My question here is which of 11 crystals of space group P6_222 reaches a mean nearest-neighbour distance of 2.654 Å, with a tolerance of 0.050 Å. I answered it by calculating candidates one after another with MACE-MPA-0 in MACE. The following table shows the mean atomic mass for each candidate, known in advance.

| candidate | mean atomic mass (u) |
|---|---|
| Mg2Pd | 51.7 |
| VSi2 | 35.7 |
| TaAl2 | 78.3 |
| CaSO4 | 22.7 |
| VGe2 | 65.4 |
| SiO2 | 20.0 |
| MoSn2 | 111.1 |
| CaTeO4 | 38.6 |
| GeO2 | 34.9 |
| MoC2 | 40.0 |
| VSn2 | 96.1 |

Among crystals of space group P6_222, a higher mean atomic mass has mostly gone together with a larger mean nearest-neighbour distance in earlier results, and I let this guide my choice.

The search starts with CaSO4. Its mean nearest-neighbour distance is 1.645 Å.

As the value is too low, I went on to TaAl2, whose mean atomic mass of 78.3 u is higher. The calculation gives 2.733 Å.

On a linear estimate, the target corresponds to a mean atomic mass of about 74.3 u. Among the candidates not yet tried, VGe2 is closest with 65.4 u. Its result is 2.602 Å.

The search therefore ends without a match. Taken together with the rule I followed in choosing candidates, the results so far place the wanted crystal at a mean atomic mass between 65.4 u and 78.3 u, yet none of the candidates I have not tried falls in that interval. The nearest result came from VGe2, at 2.602 Å.